The biaxial strain in the (001) plane at which the mean nearest-neighbour distance of HfN (rock salt) reaches 2.221 Å, within 0.001 Å, is determined from LDA calculations performed with VASP. Only the settings 0, +0.5, +1 and +1.5 % were accessible to the calculations.

The first run, at 0 %, gives 2.232 Å. The value from the first run at an extreme setting was found to be too high, which left settings on one side only. +0.5 % was taken next and gave 2.228 Å. From a straight line through the two most recent results, the target is expected at about +1.38 %. At +1.5 %, the nearest available setting, 2.221 Å is obtained. This satisfies the target of 2.221 Å: at +1.5 %, a value of 2.221 Å is obtained after three runs.